Which thickness of a film with (11-20) faces yields a mean nearest-neighbour distance of 2.0260 Å (within 0.0020 Å) for TiMoN2 (P-6m2)? We answer with PET-OMAD-S calculations in UPET 0.3.1. Runs are possible at 4.3, 5.7, 7.2 and 8.6 Å, and at no other setting.

We begin with 4.3 Å. The result is 2.0193 Å. We start at the end of the available settings, and the value comes out too low. The remaining settings all lie on one side, so we take 5.7 Å next and find 2.0249 Å. We accept this result, since it falls within the tolerance around the target 2.0260 Å. The search ends after two runs.